# Selection of crystals of space group P-3m1 by formation energy

The search seeks, among 12 crystals of space group P-3m1, one with a formation energy of -1.857 eV/atom to within 0.080 eV/atom, calculating each candidate in turn with RPA@r2SCAN in VASP. Structures had previously been relaxed with HSE06.

Known values of mean atomic mass for the candidates are as follows.

```
candidate	mean atomic mass (u)
Bi2O3	93.2
MgZn2O3	33.8
Ca2MgO3	25.4
CaCu2S2	46.3
MgPb2S3	89.1
NaLi3C2O6	13.7
Y2O3	45.2
CaMg2Se3	54.3
CaCu2Se2	65.0
Sr2MgS3	49.3
AlGaAg2O4	47.1
CaMg2S3	30.8
```

Candidates are selected according to a trend among crystals of space group P-3m1: earlier results show that a higher mean atomic mass mostly goes with a higher formation energy. CaMg2Se3 is taken first and gives -1.761 eV/atom. The value is too high. AlGaAg2O4 is calculated next, because its mean atomic mass of 47.1 u is lower. The result is -1.823 eV/atom. It is thus the crystal sought, found after two runs.